**Screening of crystals of space group I-4m2 for a target Fermi velocity**

Calculations with r2SCAN in the unnamed plane-wave code were run one candidate at a time to find which of 8 crystals of space group I-4m2 gives a Fermi velocity of 4.0 ×10⁵ m/s within 0.1 ×10⁵ m/s. All calculations used structures previously relaxed at the PBEsol level.

The mean atomic mass was known for each candidate in advance:

| candidate | mean atomic mass (u) |
|---|---|
| AlCoCuIr | 85 |
| TiGaAgRu | 82 |
| TiAlAgRu | 71 |
| CoNiCuMo | 69 |
| NbAl2Ni | 51 |
| NiPtSi | 94 |
| AlCoNiCu | 52 |
| SnSb | 120 |

The choice was guided by earlier results for crystals of space group I-4m2, among which a higher mean atomic mass mostly went with a higher Fermi velocity. A first calculation for SnSb returned 10.5 ×10⁵ m/s. Too high. The next candidate, CoNiCuMo, had a lower mean atomic mass (69 u) and gave 3.0 ×10⁵ m/s. A straight line through the last two results put the target at a mean atomic mass of about 76 u. Of the remaining candidates, TiAlAgRu came nearest (71 u) and gave 3.7 ×10⁵ m/s. The value was below the target. TiGaAgRu followed, with a higher mean atomic mass of 82 u, and yielded 4.0 ×10⁵ m/s. The result met the target of 4.0 ×10⁵ m/s within the tolerance, so this was the crystal being sought.